### Screening crystals of three elements for a target Debye temperature

Using PBE+D3 in VASP, we calculate the Debye temperature of 10 crystals of three elements one at a time until we find one at 352.78 K, within 20.00 K.

We start from the volume per atom of each candidate, which earlier calculations provide:

| candidate | structure | volume per atom (Å³) |
|---|---|---|
| ZnSiN2 | R-3m | 8.6 |
| LaHS | P4/nmm | 17.7 |
| Zn2TeS | P-4m2 | 23.7 |
| CsCuCl3 | cubic perovskite | 24.6 |
| Al3SbAs2 | I-4m2 | 25.2 |
| Cd2TeS | P-4m2 | 29.8 |
| CsPbCl3 | cubic perovskite | 36.5 |
| ZnGeN2 | R-3m | 9.7 |
| LiAsSe2 | C2/m | 21.2 |
| CsCaCl3 | cubic perovskite | 32.0 |

Within crystals of three elements, earlier results link a larger volume per atom to a lower Debye temperature in most cases. This relation shapes the choice of candidates.

Our first calculation was for Zn2TeS. Its Debye temperature is 266.38 K. That is too low, so the next candidate should have a smaller volume per atom. We chose LaHS, whose volume per atom is 17.7 Å³, and it gives 355.50 K. With this value inside the tolerance, the search is complete and this crystal is the answer.